The aim is to find the biaxial strain in the (001) plane at which Ba2SrTi3O9 (Cmmm) has an in-plane stress of −8.2 GPa, to within 0.7 GPa. Calculations use PBEsol in VASP. The available runs cover -2, -1, +1 and +2 % and no other settings.

The first run, at −1 %, gives −3.8 GPa.

Setting −2 % is tried next and gives −8.1 GPa. The choice follows from the last result being too high, since more stretching needs more tensile stress.

That meets the target of −8.2 GPa within the tolerance. The search ends after two runs.